**Matching the volume per atom of TaAlO4 (P-4m2) to a target value through the pressure**

At which pressure does the volume per atom of TaAlO4 (P-4m2) come to 9.620 Å³, within 0.010 Å³? This is determined with PBEsol in VASP. Calculations are available for 0, 1.5, 3, 4.5 and 6 GPa only.

A first run at 0 GPa gives 9.761 Å³. The result is too high, and pressure lowers the volume per atom. The next setting is therefore 3 GPa, for which 9.620 Å³ is obtained. With this, the tolerance is satisfied. In total, two runs were made.